## Selection of a crystal from crystals of space group Fm-3m for a set elastic constant C12

The aim was to find which of 10 crystals of space group Fm-3m had an elastic constant C12 of 25.3 GPa, within 5.0 GPa. The elastic constant C12 was calculated with PET-OMat-S in UPET for one candidate at a time. Previously calculated values of the formation energy for the candidates were as follows.

| candidate | formation energy (eV/atom) |
|---|---|
| Pd7Sb | −0.240 |
| Ta8Si7C | −0.083 |
| Ir7Sb | 0.078 |
| Na3Bi | −0.352 |
| Cu7W | 0.325 |
| InAg6Sn | −0.023 |
| Sr2NiWS6 | −0.849 |
| Mo3Te | 0.477 |
| Li3Sb | −0.639 |
| Ca6BiSbN2 | −1.071 |

Earlier results for crystals of space group Fm-3m showed that those with a higher formation energy mostly had a higher elastic constant C12, and this guided the choice of candidates.

The search began with Ta8Si7C, which gave an elastic constant C12 of 94.2 GPa.

Being too high, the result led to the choice of Li3Sb, a crystal with a lower formation energy of −0.639 eV/atom, which yielded 25.9 GPa.

With this result the search was complete, as the crystal met the target.